Locating a specified maximum zone-centre phonon frequency without LO shift among crystals of two elements

Among 9 crystals of two elements, one with a maximum zone-centre phonon frequency without LO shift of 156.3 cm⁻¹, within 20.0 cm⁻¹, is sought. Calculations use r2SCAN in VASP 6.6.1, one candidate per run. Candidate mean nearest-neighbour distances from earlier calculations are tabulated below.

```
candidate,mean nearest-neighbour distance (Å)
Al2Au (antifluorite),2.60
LaIn3 (Cu3Au type),3.37
HfC (zinc blende),2.17
CaN2 (I4/mmm),1.62
MgTe (rock salt),2.97
SiGe (Ama2),2.38
TaW2 (P-3m1),2.77
CdPt3 (Cu3Au type),2.84
FeS2 (Pnnm),2.21
```

The choice of candidate follows a trend seen in earlier results for crystals of two elements. There, a larger mean nearest-neighbour distance mostly comes with a lower maximum zone-centre phonon frequency without LO shift.

1. Candidate 1: SiGe. Result: 477.5 cm⁻¹.
2. To bring the value down, a crystal with a larger mean nearest-neighbour distance is taken: TaW2, at 2.77 Å. Its result is 192.2 cm⁻¹.
3. By a linear estimate from the last two results, the target lies at a mean nearest-neighbour distance near 2.82 Å. CdPt3, at 2.84 Å, is the closest remaining candidate and gives 188.9 cm⁻¹.
4. The last value is too high. Moving to a larger mean nearest-neighbour distance, the next candidate is MgTe, with 2.97 Å. It gives 145.0 cm⁻¹.

This crystal is the one sought. The search is complete.